### Crystals that contain manganese: selection of a crystal with a given volume per atom

A crystal with a volume per atom of 11.2 Å³, within a tolerance of 0.4 Å³, is sought among 16 crystals that contain manganese. Calculations are performed one crystal at a time, with PBE in VASP 6.6.1. The mean atomic mass is known for all candidates, as shown in the table.

| candidate | mean atomic mass (u) |
|---|---|
| YMn3Co (R-3m) | 62.53 |
| Tm2Mn3Sn5 (Cmc2_1) | 109.62 |
| Mn3Au3Sn2 (Amm2) | 124.14 |
| Mn2GaSn2 (Cmce) | 83.40 |
| Mn2InBiO6 (R3) | 52.97 |
| ZrHfMn2Si2 (P-62m) | 72.63 |
| HoMn16Co12 (I-43m) | 60.38 |
| Sr5Mn14B6C4 (Fmmm) | 45.52 |
| Mn2AlW (Heusler) | 80.17 |
| VMnZnAl9 (P-6m2) | 34.51 |
| MnNi2W3C (Fd-3m) | 105.12 |
| NaMnO2 (C2/m) | 27.48 |
| Er2MnS4 (P2_1) | 73.96 |
| Mn3Ir (P6_3/mmc) | 89.26 |
| MnCoSi (Pnma) | 47.32 |
| Mn4Rh2C (Fd-3m) | 62.51 |

For crystals that contain manganese, earlier results indicate that the volume per atom is mostly larger where the mean atomic mass is higher. The candidates are chosen on this basis.

1. Mn2AlW was calculated first and yielded 12.8 Å³.
2. As the last result is too high, YMn3Co, with a lower mean atomic mass (62.53 u), was calculated next and gave 16.1 Å³.
3. The value obtained for YMn3Co runs counter to the rule of thumb, indicating that the mean atomic mass is not all that matters. The search is therefore continued. To bring the value down, the search moved to a lower mean atomic mass: NaMnO2, with 27.48 u, gave 11.4 Å³.

With this result inside the tolerance, the search among the crystals was concluded after three runs.